## Exercise: searching crystals of space group I-42m for a wanted formation energy

Which crystal has a formation energy of -1.1149 eV/atom, within 0.1000 eV/atom? There are 16 crystals of space group I-42m to choose from. We calculate the formation energy for one at a time, with PBEsol in VASP 6.6.1.

From earlier calculations, each candidate has a known volume per atom. The table gives them.

```json
[
  {"candidate": "CsYSn2O6", "volume per atom (Å³)": 13.5},
  {"candidate": "NaHf2FeO6", "volume per atom (Å³)": 12.0},
  {"candidate": "BaCaTa2O6", "volume per atom (Å³)": 13.1},
  {"candidate": "Al4SeCN2", "volume per atom (Å³)": 13.2},
  {"candidate": "Cu2HgSiS4", "volume per atom (Å³)": 18.8},
  {"candidate": "RbAg2PS4", "volume per atom (Å³)": 22.4},
  {"candidate": "Hf3SnS8", "volume per atom (Å³)": 20.0},
  {"candidate": "ScAgSn2O6", "volume per atom (Å³)": 12.1},
  {"candidate": "KNa2SbS4", "volume per atom (Å³)": 24.3},
  {"candidate": "SrAl2SnO6", "volume per atom (Å³)": 10.3},
  {"candidate": "SrSc2ZrO6", "volume per atom (Å³)": 12.3},
  {"candidate": "InCd2AgSe4", "volume per atom (Å³)": 27.8},
  {"candidate": "Tl2NiSnTe4", "volume per atom (Å³)": 28.4},
  {"candidate": "FeAg2GeTe4", "volume per atom (Å³)": 23.7},
  {"candidate": "Ga2CdSiAs4", "volume per atom (Å³)": 23.2},
  {"candidate": "Mn6Ga2Fe6AsP", "volume per atom (Å³)": 11.4}
]
```

Earlier results for crystals of space group I-42m show that those with a larger volume per atom mostly have a higher formation energy. We use this to choose the next candidate.

Start with NaHf2FeO6. Its formation energy is -2.5506 eV/atom.

The result lies below the target. So we turn to Hf3SnS8, which has a larger volume per atom of 20.0 Å³. Its value is -1.1597 eV/atom.

The search ends here, since this crystal is the one we looked for.